**Tuning the minimum direct gap of NaHO (P2_1/m) by strain along [001] under uniaxial stress**

This page records a search for the strain along [001] under uniaxial stress that brings the minimum direct gap of NaHO (P2_1/m) to 3.118 eV (tolerance 0.006 eV), using WC as implemented in PySCF. Before these calculations, all structures were relaxed with PBEsol. Calculations are available only at -2.4, -1.2, 0, +1.2 and +2.4 %.

The search begins at 0 %, where the result is 3.035 eV. As the value falls short of the target and the direction is not yet known, the next run is placed at −1.2 %. It gives 3.072 eV. A linear estimate from the last two results places the target near −2.7 %, so the next run is made at −2.4 %, yielding 3.122 eV. The result is within the tolerance, so no further runs are needed. The search required three runs in total.

The following table gives all runs described above, in the order in which they were made.

```
strain (%)  minimum direct gap (eV)
0                             3.035
−1.2                          3.072
−2.4                          3.122
```